Locating the strain along [100] under uniaxial stress at which CsPbBrCl2 (P4/mmm) reaches a set maximum zone-centre phonon frequency without LO shift

At which strain along [100] under uniaxial stress does the maximum zone-centre phonon frequency without LO shift of CsPbBrCl2 (P4/mmm) reach 175.3 cm⁻¹, within 3.0 cm⁻¹? We answer this with PBEsol calculations in VASP. We can run the calculation at -3, -2, -1 and 0 %, but not at any other setting.

The search begins at 0 %, which gives 126.1 cm⁻¹. Run one was made at the edge of the available settings. Its value was too low, which leaves settings on one side only. Setting −1 % comes next and gives 142.3 cm⁻¹.

From the last two runs, a linear estimate gives −3.0 %. At −3 %, the closest available setting, the result is 176.7 cm⁻¹. With this, the target is met and the search is complete.

Table of runs to date, in the order performed:

```
strain (%)  max. phonon at Γ, no LO shift (cm⁻¹)
0                                          126.1
−1                                         142.3
−3                                         176.7
```